# Matching a wanted density of states near the Fermi level within a set of crystals that contain oxygen

We look for a density of states near the Fermi level of 2.98 states/eV per atom, within 0.06 states/eV per atom, among 8 crystals that contain oxygen. Each candidate is calculated separately. The method is rSCAN, the program Quantum ESPRESSO 7.5. Before these calculations, all structures had been relaxed with PBEsol.

We start from the mean atomic mass, which is known for all candidates:

| candidate | structure | mean atomic mass (u) |
|---|---|---|
| Mg2CuO3 | Immm | 26.7 |
| La2MnFeO6 | R-3 | 48.5 |
| CdCuO2 | P3m1 | 52.0 |
| CoO | rock salt | 37.5 |
| BaO2 | fluorite | 56.4 |
| FeO | rock salt | 35.9 |
| Ca2CuO3 | Immm | 31.9 |
| ScTi3O4 | Cmmm | 31.6 |

Among crystals that contain oxygen, a higher mean atomic mass mostly goes with a higher density of states near the Fermi level. Earlier results show this. It guides our choice.

We start with ScTi3O4. The result is 0.52 states/eV per atom. The result is too low. A crystal with a higher mean atomic mass should help. We choose BaO2, at 56.4 u, and get 2.94 states/eV per atom. This crystal meets the target of 2.98 states/eV per atom. The search ends after two runs.